Which of 13 films that contain gallium has an ionisation energy of 5.981 eV, within 0.060 eV? To answer this, the ionisation energy is calculated candidate by candidate at the HSE06@PBE level using GPAW 26.7.0. Structural relaxation was carried out beforehand at the PBEsol level. The table below gives the band gap of each candidate, taken from previous calculations.

```
candidate            crystal structure                    film  band gap (eV)
AlGa4As5(100)                     Imm2                   4.0 Å           2.27
Al2GaP3(11-20)                    P3m1                   3.9 Å           2.89
AlGaInSb3(100)                    Imm2                  11.1 Å           1.02
GaSb(10-10)                   wurtzite                   7.5 Å           1.06
GaAlSb2(11-20)                     R3m                  13.0 Å           1.09
AlGa2As2P(100)                   I-4m2                   5.9 Å           0.85
AlGa2AsP2(100)                   I-4m2                   5.9 Å           0.89
AlGaIn3P5(010)                      Cm                   4.0 Å           2.55
Ga4Se5S(010)                         –  12 Å, S at the surface           2.18
GaInP2(110)                      I-42d                   8.0 Å           1.94
NbGaO4(100)                      I-4m2                   5.7 Å           3.91
Al2GaAs2P(11-20)                  P3m1                   7.9 Å           1.79
Ga2In2SbAsP2(11-20)                  –  8 Å, Sb at the surface           1.86
```

The choice of candidates is guided by the observation, from earlier results for films that contain gallium, that a larger band gap tends to coincide with a higher ionisation energy. The search starts with Al2GaP3(11-20), yielding 6.359 eV. The result is above the target, so AlGaIn3P5(010), with a smaller band gap of 2.55 eV, is calculated next and gives 5.984 eV. Agreement with 5.981 eV is achieved within the tolerance, identifying this crystal as the one sought.